**Zn2TeSe (P3m1): share of Se replaced by S required for a given maximum zone-centre vibration frequency**

For Zn2TeSe (P3m1), the maximum zone-centre vibration frequency is to be brought to 290.5 cm⁻¹, within 3.0 cm⁻¹, by choice of share of Se replaced by S. Each run is a calculation with PET-MAD-S 1.6 in UPET 0.3.1. The calculations are restricted to the settings 0, 33.3, 66.7 and 100 %.

First run: 0 %, result 212.8 cm⁻¹.

The first run lies at a limit of the range, and its result is too low. Only one direction is left. The run at 66.7 % gives 296.0 cm⁻¹.

The target lies between the results at 0 % and 66.7 %, so the next run is at 33.3 %, between the two. It gives 289.3 cm⁻¹.

This meets the target 290.5 cm⁻¹ within the tolerance. The search ends, having taken three runs.